Tuning the volume per atom of CsGaS2 (C2/c) by strain along [010] under uniaxial stress

The question is which strain along [010] under uniaxial stress gives CsGaS2 (C2/c) a volume per atom of 33.193 Å³, within 0.020 Å³. Runs at several settings with PBE in VASP answer it. For reference, the available settings are -1, -0.5, 0, +0.5 and +1 %, and no others.

We begin at 0 %, which gives 33.016 Å³.

The current value is too low. From physics, stretching a crystal usually gives it more volume, so the search steps to +0.5 %. This gives 33.097 Å³.

A linear estimate from the last two runs puts the target near +1.09 %. The closest setting that can be used is +1 %, and it gives 33.180 Å³.

With this, the target of 33.193 Å³ is reached within the tolerance, and no further runs are needed.